For Ga2CuAgSe4 (I-4), the biaxial strain in the (001) plane yielding a density of 5.45 g/cm³ to within 0.01 g/cm³ is sought. SevenNet-l3i5 calculations with SevenNet are used for this purpose. No settings other than -2, -1, 0, +1 and +2 % were available for the calculations.

A value of 5.37 g/cm³ results from the initial calculation at 0 %. Because stretching a crystal usually lowers its density and the current value was too low, -2 % was chosen for the next run, giving 5.45 g/cm³. The tolerance is therefore satisfied, and the search was completed after two runs.